For Ba2TaIrO6 (P4/mmm), the aim is to find the biaxial strain in the (001) plane at which the density of states near the Fermi level becomes 0.339 states/eV per atom, within 0.007 states/eV per atom. This was done with LDA, using SIESTA. Keep in mind that we can run it at 0, +1.5, +3 and +4.5 %, and at no other setting.

The first run was at 0 %, with a result of 0.261 states/eV per atom. Next comes +1.5 %, with a result of 0.299 states/eV per atom. The reason for this choice is that the first run, at an end of the available settings, gave a value that was too low, which leaves only one side open. Drawing a straight line through the last two results puts the target at roughly +3.1 %. The closest setting I could use was +3 %, and it gave 0.344 states/eV per atom. This result is close enough to 0.339 states/eV per atom, so no further runs are needed. The search took three runs in total.